Selection of a candidate from films with (001) faces on the basis of ionisation energy

This section describes a search among 10 films with (001) faces for an ionisation energy of 8.02 eV (tolerance 0.20 eV). Candidates were calculated sequentially with PBEsol in SIESTA. Prior to these calculations, the geometries were optimised with r2SCAN.

For reference, the values of band gap obtained in earlier calculations are summarised below for all candidates.

| candidate | crystal structure | film | band gap (eV) |
|---|---|---|---|
| Sr2PdO3(001) | Immm | 12.7 Å | 0.2 |
| ZnSb(001) | Pbca | 8.1 Å | 0.7 |
| MgZnO2(001) | I4_1/amd | 8.5 Å | 1.6 |
| Cu2S(001) | P4_32_12 | 13.0 Å | 1.0 |
| Ta2O5(001) | C2/c | 10.7 Å | 2.9 |
| LuVO4(001) | I4_1/a | 11.0 Å | 2.5 |
| MgH2(001) | rutile | 9.0 Å | 3.3 |
| TaInO4(001) | P2/c | 10.3 Å | 2.6 |
| Sc2AlN3(001) | I4/mmm | 6.5 Å | 0.6 |
| NaSb(001) | P2_1/c | 5.5 Å | 1.2 |

Among films with (001) faces, a larger band gap has in earlier results mostly gone with a higher ionisation energy. The selection of candidates was guided accordingly.

The first calculation, for Cu2S(001), yields an ionisation energy of 4.61 eV. As the result falls short of the target, we turned to Ta2O5(001), whose band gap is larger (2.9 eV). The calculated value is 8.11 eV. This is the crystal sought, identified after two runs.